Using PET-MAD-S 1.6 in UPET, we calculate the density of 11 crystals of space group P-3m1 one by one until a value of 6.5 g/cm³, within 0.3 g/cm³, is found. For every candidate we already know the mean atomic mass, as given in the following table.

```
candidate	mean atomic mass (u)
TaNbVC3	60.1
K3Mg2CdF9	30.0
ZrV2N3	39.2
Sc2O3	27.6
GaTlAg2O4	69.2
Ta5VC6	85.6
Cd2NF	64.5
SiSn5	103.6
Cd2PbSe3	111.5
CuAu2Sn3	135.6
Ti2TaC3	52.1
```

To guide the choice, we rely on earlier results for crystals of space group P-3m1: in these, a higher mean atomic mass is mostly found together with a higher density.

1. The search opens with Ta5VC6, which gives 13.2 g/cm³.
2. Too high. Following the rule of thumb, we move to a lower mean atomic mass and calculate Sc2O3 (27.6 u), which gives 4.2 g/cm³.
3. Drawing a straight line through the last two results, we expect the target near a mean atomic mass of 42.4 u. The closest remaining candidate is ZrV2N3 (39.2 u), which yields 6.6 g/cm³.

This crystal therefore meets the target of 6.5 g/cm³ within the tolerance, and the search ends after three runs.